The task is to find which of 9 crystals of space group P3m1 has a minimum direct gap of 0.794 eV, within 0.040 eV. The minimum direct gap is calculated for one candidate at a time, with r2SCAN in VASP. These calculations start from structures relaxed with LDA. The candidates and their known mean atomic mass are listed below.

```
candidate  mean atomic mass (u)
SnPbTeSe                    133
YScGaN3                      41
Al2InN3                      35
Si2Ge                        43
Pb3TeSeS                    143
MgPbTeSe                    110
Ga7InP8                      53
B3SbAsP                      43
GaAlAs2                      62
```

Among crystals of space group P3m1, a higher mean atomic mass mostly goes with a smaller minimum direct gap. The search uses this to pick candidates. The search starts with MgPbTeSe. The result is 1.483 eV. Too high a value calls for a higher mean atomic mass. The next candidate is Pb3TeSeS, at 143 u. The result is 0.616 eV. The last two results define a straight line. It reaches the target at a mean atomic mass of about 136 u. SnPbTeSe is nearest among those left, at 133 u, and it gives 1.103 eV. The search ends without a match. The results so far place the wanted mean atomic mass between 133 u and 143 u. None of the untried candidates has a mean atomic mass in that range. The closest result is that of Pb3TeSeS, at 0.616 eV. The search used three runs in total.